We have 10 crystals that contain gallium and want the one whose volume per atom is 25.140 Å³, give or take 0.700 Å³. Each candidate is calculated separately with r2SCAN+rVV10 in VASP 6.6.1.

The mean atomic mass of each candidate, known in advance, is listed here.

\begin{tabular}{lrr}
\hline
candidate & structure & mean atomic mass (u) \\
\hline
Ga3BiTe2Se4 & Cm & 98.92 \\
Y3Sc2Ga3N8 & Cm & 42.37 \\
GaInSb2 & P3m1 & 107.02 \\
Ga2Ge2S5 & P-3m1 & 49.45 \\
La2AlGaO6 & R-3 & 47.05 \\
Ga2In2SbN3 & P3m1 & 66.61 \\
GaNi3 & Cu3Au type & 61.45 \\
AlGa2As3 & P3m1 & 65.20 \\
Ga4TeSe3 & P3m1 & 80.43 \\
TaGaC2 & R3m & 68.67 \\
\hline
\end{tabular}

Earlier results for crystals that contain gallium show that those with a higher mean atomic mass mostly have a larger volume per atom. That is a useful guide when choosing the next candidate.

The first candidate is Y3Sc2Ga3N8, and its volume per atom comes out at 12.663 Å³.

The result is below the target, so I moved to a crystal with a higher mean atomic mass, namely Ga4TeSe3 (80.43 u). That gives 26.019 Å³.

That is too high, so the next candidate should have a lower mean atomic mass: TaGaC2, with 68.67 u. It gives 13.410 Å³.

The search stops here with nothing found. Based on the runs so far and the rule used to pick candidates, the mean atomic mass of the crystal we are looking for has to be between 68.67 u and 80.43 u. Of the candidates not yet tried, none lands inside that window. For reference, the best we saw was 26.019 Å³ for Ga4TeSe3.